We search 16 crystals of space group Pmm2 for a longitudinal speed of sound of 3.527 km/s within 0.060 km/s, running EAM in LAMMPS for one candidate after another. The mean atomic mass of each candidate is already known:

| candidate | mean atomic mass (u) |
|---|---|
| NiAg3 | 96 |
| Fe2Ni3Pd2Pt | 87 |
| FeCoNiPd | 70 |
| Fe3Co4Pd4Pt | 85 |
| CoCuAg2 | 85 |
| FeCoPt2 | 126 |
| CuPtMo2 | 113 |
| Ag2AuPd | 130 |
| Co6NiPd | 65 |
| Fe2Ni3Pt3 | 109 |
| FeNiCuPd | 71 |
| Cu2AgAu | 108 |
| Fe3NiPdPt | 88 |
| Co3Ni2Pd3 | 77 |
| FeCo7 | 59 |
| Co5Cu3 | 61 |

The choice of candidate follows a trend seen in earlier results for crystals of space group Pmm2: a higher mean atomic mass mostly comes with a lower longitudinal speed of sound.

The search begins with Cu2AgAu, whose longitudinal speed of sound is 3.812 km/s. The result is above the target. We move to a higher mean atomic mass and try CuPtMo2 (113 u), which gives 3.539 km/s. The search therefore ends here, with this crystal as the one sought.